The following question is considered: at which pressure is a density of 5.822 g/cm³ obtained for Ba2SrO3 (P-3m1), within 0.010 g/cm³? It is answered by calculations with PBE in GPAW. The settings open to calculation are restricted to 0, 1, 2, 3 and 4 GPa.

The starting point is 0 GPa, for which 5.548 g/cm³ is found.
Because the current result is too low and pressure raises the density, the search proceeds to 1 GPa. The value found there is 5.623 g/cm³.
A straight line drawn through the last two points meets the target at about 3.7 GPa. The next run is carried out at the nearest available setting, 4 GPa, with the result 5.828 g/cm³.
This value lies within the tolerance of the target, so the search is concluded after three runs.